### Finding the biaxial strain in the (0001) plane that gives MgCdTe2 (P3m1) a chosen minimum direct gap

Calculations with HSE06@PBE in GPAW 26.7.0 seek the biaxial strain in the (0001) plane at which the minimum direct gap of MgCdTe2 (P3m1) equals 2.112 eV, within 0.006 eV. The calculations used structures relaxed beforehand with PBEsol. Runs can be made at -1.5, -0.75, 0, +0.75 and +1.5 % only.

The first run is made at −1.5 %. The result is 2.140 eV.
A result that is too high at an extreme setting leaves settings on one side only. The search therefore continued with −0.75 %. This run gave 2.131 eV.
A straight line through the last two runs reaches the target at about +0.83 %. The nearest available setting is +0.75 %. It gives 2.081 eV.
The last two runs define a straight line. It meets the target at about −0.18 %. The next run is at 0 %, the nearest setting. The result is 2.111 eV.
The result lies within the tolerance. No further runs were needed.